The aim was a mean nearest-neighbour distance of 2.4840 Å for Fe2CoNi (P4/mmm), within 0.0006 Å, by adjusting the biaxial strain in the (001) plane. All runs were optB88-vdW calculations in VASP 6.6.1. Bear in mind that the only settings available for runs are 0, +1, +2 and +3 %.

A first calculation at 0 % came out at 2.4918 Å. The first run used a setting at one end of the range, and its result was too high. That leaves only the settings on one side, so I tried +2 % next, which gave 2.4843 Å. That falls within the tolerance, so no further runs were needed.